Dependence of the mean nearest-neighbour distance of ZnS (P6_3mc) on strain along [0001] under uniaxial stress

For ZnS (P6_3mc), the strain along [0001] under uniaxial stress is varied until the mean nearest-neighbour distance lies within 0.0006 Å of 2.3133 Å. The mean nearest-neighbour distance at each setting is calculated with PBEsol in VASP. Runs are available only at -1, 0, +1 and +2 %.

Run 1 at 0 %: 2.3198 Å. Because stretching a crystal usually moves its atoms apart, a value that is too high calls for a move toward -1 %. That run gives 2.3136 Å. The result matches the target of 2.3133 Å within the tolerance, so the search stops after two runs.